To find which of 11 crystals of two elements reached a density of 2.453 g/cm³, within 0.200 g/cm³, candidates were calculated singly with BLYP+D3(BJ) in VASP.

The known mean atomic mass of the candidates is shown in the following table.

| candidate | structure | mean atomic mass (u) |
|---|---|---|
| TaSe2 | CdI2 type | 113.0 |
| HgSe | zinc blende | 139.8 |
| VO2 | rutile | 27.6 |
| VS2 | CdI2 type | 38.4 |
| NaCl | CsCl type | 29.2 |
| In2Au | antifluorite | 142.2 |
| GaP | zinc blende | 50.3 |
| MoS2 | P6_3/mmc | 53.4 |
| BiS | CsCl type | 120.5 |
| InPd | CsCl type | 110.6 |
| InAs | rock salt | 94.9 |

Among crystals of two elements, a higher mean atomic mass had mostly gone together with a higher density in earlier results. The search made use of this.

The calculation for GaP, the first candidate, gave 4.121 g/cm³.

That was too high, so the next candidate had a lower mean atomic mass: NaCl, with 29.2 u. It gave 2.473 g/cm³.

This crystal met the target, and the search ended there.